# Solution: choosing the thickness of a film with (100) faces that gives WMoC2 (Imm2) its wanted mean nearest-neighbour distance

For WMoC2 (Imm2), find the thickness of a film with (100) faces at which the mean nearest-neighbour distance comes to 2.071 Å within 0.002 Å. Each run is a calculation with PET-OMAD-S in UPET. Runs can be done only at 4.4, 5.8, 7.3 and 8.8 Å.

At 5.8 Å, the first run gives 2.076 Å.

One run cannot tell which way lowers the value, so the next is at 4.4 Å. It gives 2.070 Å.

Here the result meets the target of 2.071 Å within the tolerance, and the search is finished.